Using the unnamed code with r2SCAN, the workflow calculates the maximum zone-centre phonon frequency without LO shift of 14 crystals of space group Cmc2_1 one by one until it finds a value of 286.42 cm⁻¹, within 30.00 cm⁻¹. Each candidate's mean atomic mass is already known and serves as a guide. The values are listed below.

| candidate | mean atomic mass (u) |
|---|---|
| Ga3PN2 | 44.7 |
| Mg2SbN3 | 35.4 |
| Li2GeO3 | 22.4 |
| Cu2SiS3 | 41.9 |
| ScTaO4 | 48.3 |
| Mg2AsN3 | 27.6 |
| LuTaO4 | 70.0 |
| Mg2PN3 | 20.3 |
| Al3BN4 | 18.5 |
| CdHg2SeS2 | 109.4 |
| MgZrTiO5 | 30.4 |
| BaZnF4 | 46.5 |
| MgZn2Te3 | 89.6 |
| WP2 | 81.9 |

Earlier results for crystals of space group Cmc2_1 indicate that a higher mean atomic mass mostly goes with a lower maximum zone-centre phonon frequency without LO shift, and the workflow uses this to choose among the candidates.

1. The first candidate is Mg2SbN3, whose maximum zone-centre phonon frequency without LO shift comes out as 741.00 cm⁻¹.
2. This is too high, so the next candidate should have a higher mean atomic mass. The choice is MgZn2Te3, whose mean atomic mass is 89.6 u, and it gives 278.89 cm⁻¹.

This crystal satisfies the target within the tolerance, which ends the search after two runs.